We want the strain along [001] under uniaxial stress that brings the volume per atom of BaO2 (I4/mmm) to 16.841 Å³. A deviation of up to 0.020 Å³ is accepted. The runs use PBEsol, in CP2K. Only a fixed set of settings is allowed: -0.75, 0, +0.75 and +1.5 %.

At 0 %, the starting point, the value is 16.792 Å³.

The current value is too low. It is known that stretching a crystal usually gives it more volume. This points towards +1.5 %, which gives 16.969 Å³.

On a straight line through the last two results, the target lies at about +0.42 %. At +0.75 %, the nearest available setting, we get 16.879 Å³.

The search ends without a match. Results for the neighbouring settings 0 % and +0.75 % bracket 16.841 Å³, but neither is close enough. We keep +0.75 %, which gives 16.879 Å³. A straight line between them meets the target near +0.42 %.

All of these runs are collected in the following table. They appear in the order they were carried out.

```
strain (%)  volume per atom (Å³)
0                         16.792
1.5                       16.969
0.75                      16.879
```